**Searching among crystals of two elements for a given transverse speed of sound**

Among 9 crystals of two elements, we look for one with a transverse speed of sound of 3.052 km/s, within 0.090 km/s. The transverse speed of sound is calculated with PBEsol in VASP 6.6.1 for one candidate after another.

We start from the mean atomic mass of the candidates, known in advance and given in the following table.

| candidate | structure | mean atomic mass (u) |
|---|---|---|
| Ni3Tc | Cu3Au type | 68.27 |
| HfV | CsCl type | 114.72 |
| VCr3 | Fm-3m | 51.73 |
| Mn3Ga | Fm-3m | 58.63 |
| SrAs | P-62m | 81.27 |
| RhRu3 | Cu3Au type | 101.53 |
| Ca2Si | antifluorite | 36.08 |
| CdS | rock salt | 72.23 |
| Au3Rh | Cu3Au type | 173.45 |

A useful guide comes from earlier results for crystals of two elements. Those with a higher mean atomic mass mostly have a lower transverse speed of sound, so we pick candidates with this in mind.

1. First we calculate SrAs and find 2.378 km/s.
2. This is too low, so we turn to a crystal with a lower mean atomic mass: VCr3, whose mean atomic mass is 51.73 u. It gives 3.835 km/s.
3. A straight line through the last two results puts the target at a mean atomic mass of about 67.60 u. Among the crystals left, Ni3Tc comes nearest, with 68.27 u, and it gives 2.990 km/s.

This value is within the tolerance, so this crystal is the one we wanted.